**Selecting a crystal from the crystals that contain potassium by its bulk modulus**

Among 14 crystals that contain potassium, we searched for one with a bulk modulus of 67 GPa, within 2 GPa, calculating one candidate at a time with UPET at the PET-OMat-S level. The following table collects the mean nearest-neighbour distances of the candidates, which are known from earlier calculations.

```
candidate,structure,mean nearest-neighbour distance (Å)
K2BiSbTe4,C2/m,3.24
K4Bi3,Cmcm,3.43
K3Fe2Cl7,I4/mmm,2.66
K2InTl,F-43m,3.56
KSnAs,P6_3mc,2.95
K4As3,Cmcm,3.03
K4Li2AsP,Amm2,2.92
K3BaSe2Cl,P4/mmm,3.23
KNaGe7,P3m1,2.82
KLi2Sb,Heusler,3.12
KTaSO2,P4mm,2.21
KNdMgHg,F-43m,3.43
KSbSO2,P4mm,2.24
RbKLa2S4,C2/m,3.02
```

Among crystals that contain potassium, a larger mean nearest-neighbour distance has mostly gone with a lower bulk modulus in earlier results, and the choice of candidates is guided by this.

The first candidate is KSnAs, with a calculated bulk modulus of 23 GPa.

With the result below the target, we turned to KTaSO2, whose mean nearest-neighbour distance of 2.21 Å is smaller, and found 66 GPa.

This crystal is therefore the one that was looked for, and the search ends after two runs.